**Finding a crystal with a given minimum direct gap among crystals that contain phosphorus**

Among 11 crystals that contain phosphorus, one with a minimum direct gap of 4.0 eV, within 0.2 eV, was to be found. Candidates were calculated one at a time with GLLB-SC in GPAW 26.7.0. The crystal structures had been relaxed with PBEsol before these calculations were made. The mean atomic mass is already known for every candidate and is listed below:

```
candidate,structure,mean atomic mass (u)
Al3SbP2,I-4m2,44.1
B6PN5,R3,13.8
Si2As3PO14,P1,26.8
Mg2P2O7,C2/m,20.2
Al8Sb4AsP3,R3m,54.4
ZnPbPF,P4/nmm,80.6
AlP,wurtzite,29.0
B3P2N,Imm2,18.1
Ca3PN,Pm-3m,33.0
AlPO4,P-42_1m,20.3
AlBP2,P3m1,24.9
```

The candidates were chosen with the help of earlier results for crystals that contain phosphorus, in which a higher mean atomic mass mostly goes together with a smaller minimum direct gap. For B6PN5, the first candidate, the minimum direct gap came out as 5.8 eV. Too high a result was obtained, and the next candidate, Si2As3PO14, was picked for its higher mean atomic mass of 26.8 u. Its result is 5.1 eV. By a linear estimate through the last two results, the target lies at a mean atomic mass of about 47.2 u. Among the remaining candidates, Al3SbP2 is closest, at 44.1 u, and gave 2.1 eV. A linear estimate from the last two results places the target at a mean atomic mass of about 33.1 u. The nearest remaining candidate is Ca3PN, at 33.0 u, which gave 2.4 eV. Too low, so the search moved to a lower mean atomic mass, choosing AlP at 29.0 u. It gave 3.9 eV. The target of 4.0 eV is met within the tolerance, so this crystal is the one that was sought.